The goal is a density of states near the Fermi level of 0.40 states/eV per atom, within 0.01 states/eV per atom. We test 11 crystals of space group P2_1/m that contain germanium one by one, using r2SCAN in GPAW 26.7.0.

The table lists the mean atomic mass of each candidate, which is already known.

| candidate | mean atomic mass (u) |
|---|---|
| Pd2SiGe | 78 |
| HfNbSiGe | 93 |
| HfTaSiGe | 115 |
| PdPtSiGe | 101 |
| Ge3C | 57 |
| HfTiSiGe | 82 |
| Ni2SiGe | 55 |
| ZrHfSiGe | 93 |
| HfWSiGe | 116 |
| NiPtSiGe | 89 |
| Ge3Sn | 84 |

Earlier results for crystals of space group P2_1/m that contain germanium show that a higher mean atomic mass mostly goes with a higher density of states near the Fermi level. This guides the choice.

The search begins with HfTiSiGe, which gives 0.37 states/eV per atom. Since this is too low, a crystal with a higher mean atomic mass is taken next: NiPtSiGe, with a mean atomic mass of 89 u, which gives 0.36 states/eV per atom. The value for NiPtSiGe moved away from the target. Thus mean atomic mass is not the only factor. We go on. Since the value is too low, we try HfNbSiGe. Its mean atomic mass of 93 u is higher. The result is 0.39 states/eV per atom. This is the crystal sought. In total, three runs were made.